## Finding a crystal with a given density among crystals of space group Amm2 that contain oxygen

This search covers 12 crystals of space group Amm2 that contain oxygen. The target density is 5.339 g/cm³, with a tolerance of 0.100 g/cm³. One candidate at a time is calculated with MACE-MPA-0, using MACE 0.3.16. The mean atomic mass of all candidates is already available. It is listed below.

```json
[
  {"candidate": "KTi2BiO6", "mean atomic mass (u)": 43.98},
  {"candidate": "Sc2TiFeO6", "mean atomic mass (u)": 28.96},
  {"candidate": "CaTiO3", "mean atomic mass (u)": 27.19},
  {"candidate": "TlSn2SbO6", "mean atomic mass (u)": 65.96},
  {"candidate": "KLaZr2O6", "mean atomic mass (u)": 45.64},
  {"candidate": "TaSbO5", "mean atomic mass (u)": 54.67},
  {"candidate": "Ba3HfTi2O9", "mean atomic mass (u)": 55.35},
  {"candidate": "Sr2ZrPbO6", "mean atomic mass (u)": 56.97},
  {"candidate": "BeSiCO", "mean atomic mass (u)": 16.28},
  {"candidate": "Zr2InTlO6", "mean atomic mass (u)": 59.76},
  {"candidate": "MgGeO2", "mean atomic mass (u)": 32.23},
  {"candidate": "MgZrHfO5", "mean atomic mass (u)": 46.75}
]
```

Within crystals of space group Amm2 that contain oxygen, crystals with a higher mean atomic mass mostly show a higher density. This comes from earlier results. It guides which candidate we try. The first crystal tried is CaTiO3. The result is 3.753 g/cm³. This result is too low. A crystal with a higher mean atomic mass is tried next. That is KTi2BiO6, with a mean atomic mass of 43.98 u. It gives 5.744 g/cm³. This is above the target. A lower mean atomic mass should help. MgGeO2 has a mean atomic mass of 32.23 u, and its result is 4.147 g/cm³. The search ends here without a match. The results so far, together with the rule that guided the search, place the wanted mean atomic mass between 32.23 u and 43.98 u. None of the untried candidates has a mean atomic mass in that range. The closest result was that of KTi2BiO6, at 5.744 g/cm³.